For Sr3ZrSn2O9 (Cmmm), the biaxial strain in the (010) plane is sought at which the band gap equals 2.619 eV to within 0.030 eV. The runs were made in SIESTA with PBE. Before the values were calculated, the structures were relaxed with PBEsol. The choice of setting is confined to -2, -1, 0, +1 and +2 %, as runs cannot be performed anywhere else.

A first run was made at 0 %, giving 2.489 eV. This value is too low, and from a single run the direction of the correction cannot be told, so a second run was made at -2 %. It gave 2.728 eV. The linear estimate based on the last two runs is about -1.1 %. Since -1 % is the nearest available setting, it was chosen, giving 2.614 eV. The value is accepted, since it falls within the tolerance of the target. The search ends after three runs.